**Finding the share of P replaced by Sb that gives GaP (zinc blende) a chosen volume per atom**

The task is to find the share of P replaced by Sb at which the volume per atom of GaP (zinc blende) reaches 25.2 Å³, within 0.5 Å³. Calculations with PBE in VASP 6.6.1 answer it. Settings are fixed in advance. They are 0, 25, 50, 75 and 100 %, and runs are possible at these only.

At 0 %, the first calculation gives 20.8 Å³. No setting lies past the one used first. That first value was too low. The search can therefore move in one direction only. It moves to 50 %, which gives 25.2 Å³. The target is met. The search ends here, after two runs.